What thickness of a hydrogen-capped film with (111) faces gives C (diamond) the wanted ionisation energy

Target for C (diamond): an ionisation energy of 3.77 eV, within 0.01 eV. I vary the thickness of a hydrogen-capped film with (111) faces and calculate each setting with PW91 in Quantum ESPRESSO. Runs are possible at 6.2, 8.2, 10.3 and 12.3 Å only, so I have to work with those points.

The first setting I try is 12.3 Å. Result: 3.62 eV.

The first run already sat at an end of the available settings and gave a value that is too low. Only one direction is left to try. I took 8.2 Å, which gives 3.77 eV.

That is inside the tolerance, and I need no further runs.